For ZnSnTeSe (Pm), the biaxial strain in the (001) plane giving a volume per atom of 29.989 Å³ (within 0.100 Å³) is determined by a series of r2SCAN runs in GPAW 26.7.0. No settings other than -3, -2, -1 and 0 % were considered in the runs.

A first run at -2 % gives 29.239 Å³. So far the value is too low. 0 % is tried next, since stretching a crystal usually gives it more volume. It gives 30.331 Å³. A straight line through the last two runs reaches the target at about -0.6 %. The nearest available setting, -1 %, gives 29.796 Å³. The results for the neighbouring settings -1 % and 0 % bracket the target of 29.989 Å³, and no setting in between is available. Neither is within the tolerance. -1 % is closest, with 29.796 Å³. By linear interpolation the target corresponds to about -0.6 %.

The complete sequence of runs is given in the table below.

```
strain (%)  volume per atom (Å³)
-2                        29.239
0                         30.331
-1                        29.796
```